To find a crystal with a formation energy of −2.01 eV/atom, within 0.10 eV/atom, among 11 crystals of space group C2, we calculate the formation energy of the candidates one by one, with PBE in VASP. The following table lists the mean nearest-neighbour distance for each candidate, taken from earlier calculations.

```
candidate    mean nearest-neighbour distance (Å)
VCo2Ni2Mo                                   2.52
TiSi3O8                                     1.64
NaGaP2S7                                    2.18
Al3As2PO12                                  1.67
TaNbBi2                                     2.88
CsNiAs2Te7                                  2.78
Na2HfWO6                                    2.04
Li4NbSbO6                                   2.06
AlGa5Sb4As2                                 2.57
Al5Sb2P3                                    2.45
Mg10AlTl                                    3.10
```

We are guided by earlier results for crystals of space group C2, in which those with a larger mean nearest-neighbour distance mostly show a higher formation energy. The first candidate is TiSi3O8, and its formation energy comes out as −2.86 eV/atom. That is too low, so we turn to a crystal with a larger mean nearest-neighbour distance: Na2HfWO6, whose mean nearest-neighbour distance is 2.04 Å. It gives −2.51 eV/atom. A straight line through the last two results puts the target at a mean nearest-neighbour distance of about 2.61 Å. Of the remaining candidates, AlGa5Sb4As2 comes nearest (2.57 Å), and it gives −0.22 eV/atom. From a linear estimate based on the last two results, the target lies at a mean nearest-neighbour distance of about 2.16 Å. The nearest remaining candidate, NaGaP2S7 with 2.18 Å, gives −0.44 eV/atom. Too high. The next candidate, Li4NbSbO6, has a smaller mean nearest-neighbour distance of 2.06 Å and gives −2.06 eV/atom. The search is complete after five runs, since this crystal meets the requirement.